For WP2 (Cmc2_1) I looked for the thickness of a film with (010) faces that gives a surface energy of 1.353 J/m², accepting a deviation of up to 0.005 J/m². The calculations were done with PET-OMAD-S in UPET 0.3.1. The settings open to me are 5.6, 11.1, 16.7 and 22.3 Å. Nothing in between can be run.

The first run, at 16.7 Å, gives 1.450 J/m². That is too high, and one run does not tell me which direction to go, so I tried 11.1 Å next. It gives 1.447 J/m².

That step went the right way but not far enough, so I moved on to 5.6 Å. It gives 1.356 J/m². This value is acceptable, and I stopped the search.